Which strain along [111] under uniaxial stress gives BeS (zinc blende) a density of 2.46 g/cm³, within 0.01 g/cm³, is the question here, and calculations with PBEsol in Quantum ESPRESSO 7.5 settle it. We restrict the runs to -3, -1.5, 0, +1.5 and +3 %, and no intermediate settings are computed.

A first run at 0 % returns 2.41 g/cm³. The current result is too low, and stretching a crystal usually lowers its density. The next run therefore uses -3 % and yields 2.46 g/cm³. The value now falls within the tolerance, which ends the search after two runs.